We search for the thickness of a film with (100) faces that brings the mean nearest-neighbour distance of TiW (Cmmm) to 2.646 Å, within 0.002 Å, using PBEsol calculations in VASP 6.6.1. The available settings are limited to 6.3, 7.9, 9.4 and 11 Å.

The first run, at 11 Å, gives 2.649 Å. With the value of the first run too high at the extreme setting, the search can proceed in one direction only. It continues with 7.9 Å, giving 2.620 Å. Between 7.9 Å and 11 Å the target is crossed, so 9.4 Å comes next and yields 2.645 Å. This lies within the tolerance, and the search is complete.